## Finding the strain along [111] under uniaxial stress at which GaAs (zinc blende) reaches a chosen density

At what strain along [111] under uniaxial stress does the density of GaAs (zinc blende) come to 5.15 g/cm³, within 0.01 g/cm³? Calculations with PBE in VASP will settle this. It is worth stating the constraint explicitly: the only settings available for runs are -4.5, -3, -1.5 and 0 %.

The first calculation is done at 0 %. It gives 5.06 g/cm³.
The value so far is too low. Since stretching a crystal usually lowers its density, the next setting should lie on the side this indicates, and so we take −3 %, which gives 5.15 g/cm³.
That meets the tolerance, and we can stop after two runs.